# Searching crystals of space group Fm-3m for a crystal with a given transverse speed of sound

Which of 10 crystals of space group Fm-3m has a transverse speed of sound of 4.080 km/s, within 0.100 km/s? We calculate the transverse speed of sound one candidate at a time with PET-OMAD-S in UPET 0.3.1. The candidates and their mean nearest-neighbour distances, known from earlier calculations, appear in the table.

```
candidate  mean nearest-neighbour distance (Å)
K2TaVO6                                   2.07
Cs2SeBr6                                  2.84
Rb2NbVO6                                  2.10
TaV3                                      2.64
ZnWPb2O6                                  2.12
Sc6InSnB2                                 2.50
TaNb3                                     2.84
BaSrPb6                                   3.53
Nb3W                                      2.81
Mg2FeH6                                   1.70
```

The choice follows a trend from earlier results for crystals of space group Fm-3m: where the mean nearest-neighbour distance is larger, the transverse speed of sound is mostly lower.

We start with ZnWPb2O6, which gives 2.167 km/s. The last value lies below the target, so the next candidate needs a smaller mean nearest-neighbour distance. We choose Mg2FeH6 (1.70 Å), which gives 4.651 km/s. We are above the target and move to a larger mean nearest-neighbour distance: K2TaVO6, at 2.07 Å, yields 4.562 km/s. To bring the value down, we take Rb2NbVO6, a crystal with a larger mean nearest-neighbour distance of 2.10 Å. The result is 4.549 km/s. With four runs complete, we find no crystal that meets the goal of 4.080 km/s. The data and the guiding rule call for a mean nearest-neighbour distance from 2.10 Å to 2.12 Å, and no untried candidate lies in that window. The closest we get is 4.549 km/s, for Rb2NbVO6.